The task is to pick out, from 13 crystals of three elements, a crystal whose density is 3.59 g/cm³ within 0.20 g/cm³. Each candidate is calculated in turn with PBEsol, using VASP. The mean atomic mass of each candidate is already known and is listed below.

```
candidate         structure  mean atomic mass (u)
YScO3                  Pnma                  36.4
CrCoGe             P6_3/mmc                  61.2
CsSnCl3    cubic perovskite                  71.6
Rb4GeO4                 P-1                  53.2
La2H2C                I-4m2                  58.4
GaFe3P                Pm-3m                  53.6
VAu3O4                I-42m                  88.2
Al3CoNi2             P2_1/m                  42.9
Ca4Se3O               Pm-3m                  51.7
AlIn2As3                 Pm                  80.2
CoPtSi2                  Pm                  77.5
HfTiS4                 Pmmn                  59.1
ZrPtGe                P-43m                 119.6
```

The choice was guided by earlier results for crystals of three elements, where those with a higher mean atomic mass mostly had a higher density. The first calculation, for HfTiS4, gave 4.47 g/cm³. Too high, so the search moved to a lower mean atomic mass. The next candidate, Ca4Se3O with 51.7 u, gave 3.73 g/cm³. Since that is close enough to 3.59 g/cm³, this crystal is the one the search was meant to find, and the search ends after two runs.